In this part I wanted to find out at which strain along [110] under uniaxial stress the density of Sr2HfSnO6 (I4/m) reaches 7.322 g/cm³, within 0.006 g/cm³. To answer this I ran calculations with LDA in the unnamed code. Runs were possible only at -1, 0, +1 and +2 %, so I had to choose from these values.

My first run, at 0 %, gave 7.280 g/cm³. The value so far was too low. Since stretching a crystal usually lowers its density, I moved to −1 %, which gave 7.323 g/cm³. Because this result is within the tolerance of the target, I did not need any further runs. If I interpolate between the runs, exactly 7.322 g/cm³ would be reached at about −0.98 %.